**Finding the share of Sn replaced by Ge that gives HfNiSn (half-Heusler) a wanted mean nearest-neighbour distance**

At which share of Sn replaced by Ge does the mean nearest-neighbour distance of HfNiSn (half-Heusler) reach 2.506 Å, within 0.005 Å? We answer this with PET-OMAD-S calculations in UPET. Only the settings 0, 25, 50, 75 and 100 % are available for runs.

At 50 %, the first result is 2.555 Å.

This is above the target, but one point does not give a direction. A second run at 100 % gives 2.508 Å.

That is close enough to the target of 2.506 Å, and we are done after two runs.